For ScInSiGeO7 (P1), the aim was to find the biaxial strain in the (001) plane at which the density came to 4.662 g/cm³, to within 0.010 g/cm³. This was done by calculations with PBEsol, using the unnamed plane-wave code. Calculations could be performed at -2.4, -1.2, 0, +1.2 and +2.4 %, and at these settings alone.

The search began at 0 %, where the value came out at 4.607 g/cm³. The value obtained so far was too low. Since stretching a crystal usually lowers its density, the next run used −1.2 %, which gave 4.664 g/cm³.

This result met the target of 4.662 g/cm³ within the tolerance, which ended the search after two runs. An interpolation between the runs placed a value of exactly 4.662 g/cm³ at about −1.16 %.